At which biaxial strain in the (001) plane does the density of Sr2HfRuO6 (P4/mcc) reach 6.95 g/cm³, within 0.02 g/cm³? MACE-MPA-0 calculations in MACE answer this. Calculations are available only at the following settings: -1.2, 0, +1.2 and +2.4 %.

The first run, at +1.2 %, gives 6.76 g/cm³. The value so far is too low. Since stretching a crystal usually lowers its density, the next run uses -1.2 %, which gives 6.96 g/cm³.

This is within the tolerance, which ends the search after two runs. Interpolation between the runs places exactly 6.95 g/cm³ at about -1.08 %.